# Finding the share of Cs replaced by K that gives CsAgF3 (I4/mcm) a chosen lattice parameter c

The lattice parameter c of CsAgF3 (I4/mcm) is to be brought to 8.666 Å, within 0.005 Å, by choosing the share of Cs replaced by K. PBEsol calculations in VASP are used. The possible settings are 0, 25, 50, 75 and 100 %. Values between them were not calculated.

The first run, at 75 %, gives 8.609 Å. This is too low. One run does not show which way to go. A second run is made at 50 %. It gives 8.649 Å. The direction was right, but the step was too short. A run at 0 % follows. The result is 8.679 Å. A linear estimate from the last two runs puts the target near 22 %. The closest setting is 25 %, which gives 8.656 Å. No available setting met the tolerance. The target of 8.666 Å lies between the results for 0 % and 25 %, but neither is close enough. The closer result came from 25 %, with 8.656 Å. A straight line between the two results reaches 8.666 Å at about 14 %.